# Finding the right pressure for a chosen change in volume per atom in InCdCuO3 (P3m1)

At which pressure does the change in volume per atom of InCdCuO3 (P3m1) reach −8.74 %, give or take 0.40 %? Calculations with r2SCAN in VASP can answer that. Runs are possible at 5, 10, 15 and 20 GPa, and at no other settings.

At 10 GPa, the first calculation comes out at −6.52 %. That lies above the target. To see which way to go, a second run is made at 20 GPa, and it gives −11.10 %. A straight line through the last two runs reaches the target at about 14.8 GPa. The nearest available setting is 15 GPa, which gives −8.95 %. This meets the target of −8.74 % within the tolerance, so no further runs are needed. In all, the search took three runs.

The following table gathers the runs from start to finish, in the order they were made.

| pressure (GPa) | change in volume (%) |
|---|---|
| 10 | −6.52 |
| 20 | −11.10 |
| 15 | −8.95 |